## SiGeN2O (P2_1): solving for the share of N replaced by S at a wanted gap between filled and empty levels

Target: gap between filled and empty levels of SiGeN2O (P2_1) equal to 2.59 eV within 0.70 eV, varying share of N replaced by S. Method PBEsol, code VASP. Only 0, 8.33, 12.5 and 25 % can be run, and nothing in between.

The initial calculation at 25 % gives 0.00 eV. Too low at the extreme setting means the remaining settings are all on one side. The next run uses 8.33 % and returns 0.42 eV. That step went the right way but not far enough, so next is 0 %: 3.80 eV. The search ends without a setting inside the tolerance. 2.59 eV lies between the results of the neighbouring settings 0 % and 8.33 %. Of the two, 0 % is closer, with 3.80 eV. Drawing a straight line between both results gives about 3.0 % at the target.